Aim: find the share of Zn replaced by Ag at which ZnPt (P4/mmm) has a bulk modulus of 200.87 GPa, within 0.70 GPa. Method: PBEsol, run in the unnamed code. Runs are possible only at 0, 25, 50, 75 and 100 %.

The search begins at 75 %, which gives 193.66 GPa.
The value is below the target. With only one run the direction is unclear, so 100 % is tried next, giving 190.98 GPa.
Drawing a straight line through the last two results puts the target near 8 %. At 0 %, the nearest available, the value is 203.98 GPa.
On a linear estimate the target lies at about 24 %. The nearest setting that can be used is 25 %. It gives 200.71 GPa.
That is within the tolerance, so the search ends here.